### Selection from lanthanum vacancies on the basis of defect formation energy

The task is to find which of 13 lanthanum vacancies has a defect formation energy of 14.343 eV, to within 0.500 eV. The defect formation energy is calculated for one candidate at a time with r2SCAN in VASP 6.6.1.

Previous calculations provide the outward shift of the neighbours for each candidate, as follows.

```
candidate  crystal structure                                      defect  mean outward shift of neighbours (Å)
LaH2                fluorite                La vacancy, cell of 47 atoms                                 0.305
LaTlSe2                 R-3m                La vacancy, cell of 27 atoms                                 0.303
LaYO3                   P2/m                La vacancy, cell of 29 atoms                                 0.386
La2O3                   Ia-3  La vacancy (site 2 of 2), cell of 39 atoms                                 0.484
LaFeSi                P4/nmm                La vacancy, cell of 23 atoms                                -0.014
La3Al11                 Immm  La vacancy (site 2 of 2), cell of 27 atoms                                -0.042
LaC2                  I4/mmm                La vacancy, cell of 23 atoms                                 0.080
LaB6                   Pm-3m                La vacancy, cell of 27 atoms                                -0.010
LaRh3B2               P6/mmm                La vacancy, cell of 35 atoms                                -0.038
LaGaO3                  R-3c                La vacancy, cell of 29 atoms                                 0.137
LaNi2Si                 R-3m                La vacancy, cell of 31 atoms                                -0.007
LaMgNi4                F-43m                La vacancy, cell of 23 atoms                                -0.186
LaMg2            cubic Laves                La vacancy, cell of 23 atoms                                 0.005
```

In lanthanum vacancies, earlier calculations show the defect formation energy tending to be higher when the outward shift of the neighbours is larger. Candidates are chosen with this in mind. First candidate: the La vacancy in LaGaO3, giving a defect formation energy of 13.667 eV. This is below the target, so a crystal with a larger outward shift of the neighbours was chosen next: the La vacancy in LaTlSe2, whose outward shift of the neighbours is 0.303 Å. It gives 8.621 eV. The result for the La vacancy in LaTlSe2 does not follow the trend with outward shift of the neighbours, so the outward shift of the neighbours is clearly not all that counts. Next comes the La vacancy in La2O3, chosen for its larger outward shift of the neighbours of 0.484 Å because the last result was too low, and it yields 14.024 eV. The result lies within tolerance of the target of 14.343 eV, so the search closes with this crystal.